## Screening crystals of space group P-1 for a target effective hole mass

This memo covers a search through 13 crystals of space group P-1 for an effective hole mass of 2.92 mₑ, with a tolerance of 0.08 mₑ. I run PBEsol calculations in VASP on one candidate at a time.

From earlier calculations I already have the band gap of every candidate. They are listed here.

```
candidate     band gap (eV)
La4LuSc3O12           3.790
Ca2MgP2H4O10          5.527
Si4GeSn               0.375
ZnGe2O5               2.033
SiGeSn2O8             1.525
TiNbSbO6              2.294
Li4Sc2BiSbS8          1.094
PdPtSe2S2             0.394
Zr2HfTiO8             2.491
MgSn3O4               0.972
ZrSi2GeO8             2.530
PdPtAs4               0.323
Sc3Al2InN6            1.300
```

Earlier results for crystals of space group P-1 show that those with a larger band gap mostly have a larger effective hole mass. I used this to guide the choice.

I began with ZrSi2GeO8. Its effective hole mass comes out as 1.61 mₑ. Below the target, so next comes Ca2MgP2H4O10, whose band gap is larger at 5.527 eV. It gives 2.89 mₑ. That matches the target of 2.92 mₑ, and the search ends after two runs.